# Finding the pressure that gives GaSb (zinc blende) the wanted elastic constant C11

Let's find, for GaSb (zinc blende), the pressure at which the elastic constant C11 is 100.4 GPa, allowing 2.0 GPa either way. The calculations are done with PBEsol in Quantum ESPRESSO. Before guessing, remember that the setting can only be 0, 2, 4, 6 and 8 GPa, because those are the runs we are able to do.

First we try 0 GPa, which gives 80.8 GPa.

Look at where we started: an end of the range, and the value was already too low. Only one direction is left, so we go to 4 GPa, which gives 100.3 GPa.

Close enough to 100.4 GPa, and the search ends after two runs.